Calculations with Stillinger-Weber in LAMMPS 22 Jul 2025 are used to find the biaxial strain in the (001) plane at which the mean nearest-neighbour distance of Zn2Cd3Hg3Se8 (Cmm2) comes to 2.550 Å, within 0.001 Å. Only the settings 0, +0.8, +1.6 and +2.4 % are available for runs.

The result of the first run, at 0 %, is 2.537 Å.
It is known that stretching a crystal usually moves its atoms apart. As the value obtained so far is too low, the search moves to +0.8 %, and the result there is 2.543 Å.
A linear estimate from the last two results places the target near +1.73 %, so the next run is at +1.6 %, the closest setting. It gives 2.550 Å.
The target, 2.550 Å, is reached within the tolerance, so the search ends.

The runs described so far are gathered below, listed in the order in which they were performed.

```
strain (%)  mean nearest-neighbour distance (Å)
0                                         2.537
0.8                                       2.543
1.6                                       2.550
```